**Identifying a crystal with a chosen substitution energy among sulfur-doped crystals**

The substitution energy is to be calculated, candidate by candidate, for 14 sulfur-doped crystals until one matches 1.8 eV within 0.1 eV. All runs use SevenNet-l3i5 in SevenNet.

The candidates and their distance to the site's neighbours, as obtained in earlier calculations, are:

| candidate | crystal structure | defect | mean distance to neighbours (Å) |
|---|---|---|---|
| BaCu4As2 | R-3m | S-doped, cell of 28 atoms | 2.746 |
| AlGa2In3N6 | Cm | S-doped, cell of 36 atoms | 2.337 |
| Ca3SbN | Pm-3m | S-doped, cell of 35 atoms | 3.444 |
| Ti3CN2 | P-3m1 | S-doped, cell of 24 atoms | 2.300 |
| AlP | zinc blende | S-doped, cell of 32 atoms | 2.441 |
| Zr2CN | Pmmm | S-doped, +3% biaxial strain in the (100) plane, cell of 32 atoms | 2.494 |
| ZrN | rock salt | S-doped, cell of 32 atoms | 2.455 |
| Zr2AlC | P6_3/mmc | S-doped, cell of 32 atoms | 2.460 |
| WMoB4 | R3m | S-doped, cell of 24 atoms | 1.981 |
| Al2SbAs | P-4m2 | S-doped, cell of 32 atoms | 2.490 |
| WP2 | Cmc2_1 | S-doped, cell of 36 atoms | 2.181 |
| Ti4NbAl2C3 | R3m | S-doped, cell of 40 atoms | 2.357 |
| Li3PO4 | Pmn2_1 | S-doped, cell of 32 atoms | 1.989 |
| Sc3InN4 | Fmmm | S-doped, cell of 32 atoms | 2.465 |

The choice of the next candidate follows a trend seen in earlier results for sulfur-doped crystals: a larger distance to the site's neighbours mostly accompanies a lower substitution energy.

The first candidate is S-doped AlGa2In3N6, with a substitution energy of 0.0 eV. The result falls short of the target. We turn to S-doped WMoB4, whose distance to the site's neighbours is smaller at 1.981 Å, and obtain 1.9 eV. This is the crystal sought, and the search ends after two runs.